To find the biaxial strain in its plane at which the effective hole mass of PbSnS2 (single layer) comes to 0.43 mₑ (within 0.01 mₑ), I ran PBEsol calculations in FLEUR. The crystal structures had been relaxed with PBE before these calculations. Keep in mind that calculations could only be done for -0.75, 0, +0.75 and +1.5 %.

I began at 0 % and got 0.36 mₑ.

That is too low, and one run doesn't show which way to go, so the second run is at +0.75 %. It gives 0.43 mₑ.

That is within tolerance of the target, so the search stops here.